### Searching crystals with the spinel structure for a crystal of given minimum direct gap

The task is to find which of 10 crystals with the spinel structure reaches a minimum direct gap of 1.93 eV ±0.10 eV. Candidates are run one by one with r2SCAN in GPAW. The structures were relaxed with PBEsol beforehand. The mean atomic mass is already known for each candidate:

| candidate | mean atomic mass (u) |
|---|---|
| Al2CdS4 | 42.09 |
| Li2MoO4 | 24.83 |
| Rb2MoO4 | 47.27 |
| Cu2WO4 | 53.56 |
| ZnIn2O4 | 51.29 |
| CdAl2O4 | 32.91 |
| In2CdS4 | 67.18 |
| Mg2SnO4 | 33.05 |
| Ga2CdS4 | 54.30 |
| Li2WO4 | 37.39 |

The choice uses a trend from earlier results for crystals with the spinel structure: where the mean atomic mass is higher, the minimum direct gap is mostly smaller.

I started with Mg2SnO4. Its minimum direct gap comes out as 2.71 eV.

Too high. A higher mean atomic mass should help, so Al2CdS4 (42.09 u) comes next and yields 3.01 eV.

The result of Al2CdS4 moved away from the target, so the mean atomic mass is only part of the picture. Since the value is too high, the next candidate is ZnIn2O4, whose mean atomic mass is higher (51.29 u). Result: 1.91 eV.

It matches 1.93 eV, which ends the search after three runs.